This section seeks, among 12 crystals that contain carbon, one whose mean nearest-neighbour distance is 2.206 Å within 0.010 Å. Each candidate is calculated in turn with MACE-MPA-0 in MACE. Listed below is the mean atomic mass of each candidate, which is already known.

\begin{tabular}{lr}
\hline
candidate & mean atomic mass (u) \\
\hline
Ge7Sn2C3 (P3m1) & 65.16 \\
Ge2Sn5C3 (R3m) & 77.48 \\
TiFe2C (Heusler) & 42.89 \\
Sn6C5 (C2/m) & 70.21 \\
Ta2Nb3CN4 (P3m1) & 70.87 \\
NbSi3Ge2C2 (P3m1) & 43.31 \\
Hf4CS2N (P-31m) & 100.51 \\
TaNb4VC2N4 (Cm) & 56.96 \\
Ti2Cr2CN3 (Cmmm) & 31.72 \\
Ge3C (P6\_3mc) & 57.48 \\
SiC2N4 (Cc) & 15.45 \\
Si5Ge3C2 (Cm) & 38.23 \\
\hline
\end{tabular}

Earlier results for crystals that contain carbon show that those with a higher mean atomic mass mostly have a larger mean nearest-neighbour distance. This guides the choice among the candidates.

A first calculation for NbSi3Ge2C2 yields 2.121 Å. Next comes TaNb4VC2N4, chosen for its higher mean atomic mass of 56.96 u because the last result was too low, and it yields 2.212 Å. With this result inside the tolerance, the search among crystals ends after two runs.